I looked for one of 14 crystals of three elements with a density of states near the Fermi level of 0.613 states/eV per atom within 0.020 states/eV per atom, calculating the candidates one by one with r2SCAN in VASP. These calculations start from structures relaxed earlier with rev-vdW-DF2.

For guidance, the table below gives the known mean atomic mass of each candidate.

| candidate | mean atomic mass (u) |
|---|---|
| GePb2C (P-6m2) | 125 |
| TaReSe4 (P-6m2) | 114 |
| TaPtS4 (P2/m) | 84 |
| CrPSe3 (C2/m) | 64 |
| B2AsN (P3m1) | 28 |
| PtSnTe4 (P2/m) | 137 |
| VPtS4 (P2/m) | 62 |
| PtMoTe4 (P2/m) | 134 |
| NbPtS4 (P2/m) | 69 |
| CdSnO2 (P4/nmm) | 66 |
| NbFeTe4 (P2/m) | 110 |
| MoSnTe4 (P3m1) | 121 |
| Ga2Ge2Te5 (P-3m1) | 103 |
| B2AsN (P-3m1) | 28 |

For crystals of three elements, previous results suggest that where the mean atomic mass is higher, the density of states near the Fermi level is mostly higher too. I let that guide the search.

GePb2C was calculated first and gave a density of states near the Fermi level of 0.819 states/eV per atom. Since the result is above the target, I picked TaPtS4, whose mean atomic mass is lower, at 84 u. It came out at 0.549 states/eV per atom. Fitting a straight line to the last two results gives a mean atomic mass of 94 u or so for the target. Among the rest, Ga2Ge2Te5 is closest at 103 u, and its value came to 0.337 states/eV per atom. With Ga2Ge2Te5 the search went backwards, despite the rule of thumb, so the mean atomic mass evidently isn't everything. Being below the target, this pointed towards a higher mean atomic mass, so I took MoSnTe4 next, with a mean atomic mass of 121 u, and got 0.624 states/eV per atom. This crystal fits the target, so no further candidates needed checking.